The biaxial strain in the (001) plane at which CdHg2Te3 (C2) reaches a chosen band gap

For CdHg2Te3 (C2), the band gap is to be brought to 1.095 eV, within 0.007 eV, by choosing the biaxial strain in the (001) plane. Calculations with HSE06@PBE in GPAW 26.7.0 at different settings settle the question. The calculations use crystal structures that had already been relaxed with another method, PBE. Here the available settings are -1.2, 0, +1.2 and +2.4 %, and results exist for no others.

Starting at 0 %, the result is 1.156 eV. That lies above the target. To learn which way to move, we add a run at −1.2 %, which gives 1.093 eV. This meets the target of 1.095 eV within the tolerance, which ends the search.